A crystal with a longitudinal speed of sound of 3.5 km/s, to within 0.1 km/s, is to be found among 10 crystals of space group I-4m2. Each candidate is calculated in turn with PET-OMat-S in UPET.

The volume per atom of each candidate, known from earlier calculations, is listed in the following table.

| candidate | volume per atom (Å³) |
|---|---|
| NiPtSi | 14.14 |
| TiCu2Ag | 14.49 |
| AlGa2Sb2P | 26.88 |
| Si6SnC7 | 11.21 |
| AlIn2Sb2P | 30.88 |
| GaIn2Sb3 | 34.31 |
| TaSi2BiO8 | 11.82 |
| Hg5Se3S2 | 29.26 |
| Ni2PdPt | 13.27 |
| TiAl2Ag | 16.46 |

Among crystals of space group I-4m2, a larger volume per atom has mostly been found together with a lower longitudinal speed of sound in earlier results, and the selection was guided accordingly. The calculation for the first candidate, NiPtSi, yields 4.6 km/s. Since the value is too high, a candidate with a larger volume per atom is chosen. TiAl2Ag (16.46 Å³) gives 5.3 km/s. With TiAl2Ag, the search moves away from the target, contrary to the rule of thumb. The volume per atom is therefore not decisive on its own. The search is continued. With the result too high, AlGa2Sb2P is taken next, as its volume per atom of 26.88 Å³ is larger. It gives 4.6 km/s. A crystal with a larger volume per atom is required, as the last value is too high. AlIn2Sb2P, whose volume per atom is 30.88 Å³, yields 4.1 km/s. The last value lies above the target. Moving to a larger volume per atom, GaIn2Sb3 (34.31 Å³) is calculated, and 3.4 km/s is obtained. The target 3.5 km/s is thereby met, so this crystal was taken as the one looked for.